# Finding the share of Ni replaced by Cu that gives NiB (Cmcm) the wanted lattice parameter b

So here's the problem: for NiB (Cmcm), what share of Ni replaced by Cu gives a lattice parameter b of 7.429 Å, to within 0.001 Å? We'll work it out with PET-OMat-S calculations in UPET 0.3.1. Runs exist for 0, 8.33, 12.5 and 25 %. Those are the only settings we can pick from.

The first run, at 12.5 %, gives 7.432 Å. That's too high, but one run doesn't tell us which way to go, so we try 0 % next. It gives 7.412 Å.

The target lies between the results at 0 % and 12.5 %, so we try 8.33 %, which sits between them. It gives 7.429 Å. This is close enough to the target of 7.429 Å, and we can stop.